The target is a band gap of 5.727 eV for TaNbAl2O8 (Cm), with a tolerance of 0.010 eV, and the setting to be varied is the biaxial strain in the (100) plane. The calculations are done with HSE06@PBE in GPAW 26.7.0. Before these calculations, the structures were relaxed with a different method, r2SCAN. The calculations are possible at the settings -3, -2, -1 and 0 % and at no others.

The first calculation, at -2 %, gives 5.801 eV. This is too high, and a single run does not show which way the setting should move, so a second run is made at 0 %. It gives 5.654 eV. The last two runs define a straight line that crosses the target at about -1.0 %. Of the available settings, -1 % is closest, and it yields 5.728 eV. With this result the target of 5.727 eV is met within the tolerance, and the search ends.